The search covers 9 carbon vacancies, looking for a defect formation energy of 0.40 eV give or take 0.10 eV. Each candidate is calculated in turn, with r2SCAN+D3(BJ) in the unnamed code. Each candidate has a known maximum shift of a host atom from earlier calculations. They are as follows.

```
candidate  crystal structure                                     defect  max. shift of a host atom (Å)
Nb2WCN2                 P3m1                C vacancy, cell of 23 atoms                           0.02
ZrTa5C6                P-3m1  C vacancy (site 1 of 3), cell of 47 atoms                           0.04
ZnCdC2O6                 R-3                C vacancy, cell of 39 atoms                           0.15
Nb6BC3                  Amm2  C vacancy (next to 1 B), cell of 29 atoms                           0.07
Ta2CN                   P3m1                C vacancy, cell of 35 atoms                           0.54
Ti8C5                   R-3m  C vacancy (site 1 of 3), cell of 25 atoms                           0.06
La2C3                  I-43d                C vacancy, cell of 39 atoms                           0.37
Ti3CN2                 P-3m1                C vacancy, cell of 23 atoms                           0.07
Nb3CN2                 P-6m2                C vacancy, cell of 23 atoms                           0.03
```

Earlier results for carbon vacancies show that those with a larger maximum shift of a host atom mostly have a lower defect formation energy. This guides the choice here, though the rule is drawn from carbon vacancies only.

The first candidate is the C vacancy in ZnCdC2O6, with a defect formation energy of 10.05 eV.

Too high. The next candidate should have a larger maximum shift of a host atom, so the C vacancy in Ta2CN (0.54 Å) is tried. It gives 0.33 eV.

This crystal is the one sought. The search is complete after two runs.